### Search over biaxial strain in the (100) plane for a target band gap of W2Mo2Se5S3 (Cm)

Which biaxial strain in the (100) plane gives W2Mo2Se5S3 (Cm) a band gap of 0.782 eV within 0.006 eV? Calculations with PBE+D3(BJ) in VASP answer this. No settings other than -1, 0, +1 and +2 % can be run.

We start at 0 % and obtain 0.758 eV. The result falls short of the target. A run at +2 % shows which way to move, giving 0.668 eV. A straight line through the last two runs reaches the target at about -0.5 %. The nearest available setting is -1 %, which gives 0.781 eV. This is within the tolerance, so the search ends after three runs.